Goal: among 14 crystals of space group P-3m1, one with a transverse speed of sound of 3.51 km/s, within 0.09 km/s. Candidates run one by one with PET-OMat-S in UPET.

The volume per atom of each candidate is known from earlier calculations.

| candidate | volume per atom (Å³) |
|---|---|
| CoRh | 12.688 |
| NiAg | 14.361 |
| Ag2Au3Pd4Sn3 | 18.105 |
| ZrHfTaN3 | 11.497 |
| Al2CuRu3 | 13.335 |
| CoPd2Si6 | 15.021 |
| HfWN2 | 10.998 |
| Zr2VN3 | 11.071 |
| InCuSn2 | 24.457 |
| TiNb3Al2Ru6 | 15.062 |
| Ga2PbH2 | 16.270 |
| Al2GaAs3 | 19.014 |
| Ga2Ni9Ge | 11.396 |
| CrGeTe2 | 25.840 |

The choice is guided by earlier results for crystals of space group P-3m1: where the volume per atom is larger, the transverse speed of sound is mostly lower. First candidate: Al2GaAs3, transverse speed of sound 2.42 km/s. The value lies below the target, and a candidate with a smaller volume per atom is taken: Al2CuRu3 (13.335 Å³), which gives 3.19 km/s. The result is too low, so ZrHfTaN3 follows, its volume per atom smaller at 11.497 Å³. Result 3.11 km/s. With ZrHfTaN3 the result moved away from the target. So volume per atom is not all that counts, and the search continues. As the result is too low, the search moves to a smaller volume per atom and takes HfWN2 (10.998 Å³), which comes out at 3.51 km/s. It is within tolerance, so this is the crystal sought.